## Search over pressure for a target band gap in ZnGeO3 (R-3)

We search for the pressure at which the band gap of ZnGeO3 (R-3) reaches 2.435 eV within 0.009 eV, computing each run with PBE in VASP. We first relax all structures with PBEsol and then run the calculations on them. Runs are possible only at 0, 1.5, 3 and 4.5 GPa, and the search therefore stays within this set.

Starting at 1.5 GPa, we find 2.495 eV. We are above the target and do not yet know the direction, so we probe 4.5 GPa. The result is 2.608 eV. The last two runs define a line that meets the target at roughly −0.1 GPa. We take the nearest setting, 0 GPa, and get 2.433 eV. This lies within the tolerance, and the search ends after three runs.